### The volume per atom of SiBi12O20 (I23) as a function of pressure: work so far

At which pressure does SiBi12O20 (I23) reach a volume per atom of 14.314 Å³, within 0.080 Å³? We settle this with PBEsol calculations done in VASP. The setup allows runs at 0, 3, 6 and 9 GPa only, and nothing in between.

Our first calculation was done at 0 GPa. It gives 15.450 Å³.

Our current value was too high. Physics helps here: pressure lowers the volume per atom. That fixes the side of the next setting, 6 GPa, and the run there gave 14.335 Å³.

That result falls inside the tolerance, and the search ends after two runs.